Setting the density of LaInO3 (Pnma) by means of the strain along [010] under uniaxial stress

This section determines the strain along [010] under uniaxial stress at which LaInO3 (Pnma) has a density of 6.999 g/cm³, to within 0.004 g/cm³, using MACE-MPA-0 calculations in MACE. I could run the calculations only at the following settings: -1.5, -0.75, 0, +0.75 and +1.5 %.

The first run, at 0 %, gave 6.957 g/cm³.
It is known that stretching a crystal usually lowers its density. Because the current value was too low, this pointed to −1.5 % as the next setting, and the run there gave 6.997 g/cm³.
This is within the tolerance, so the search ended there after two runs.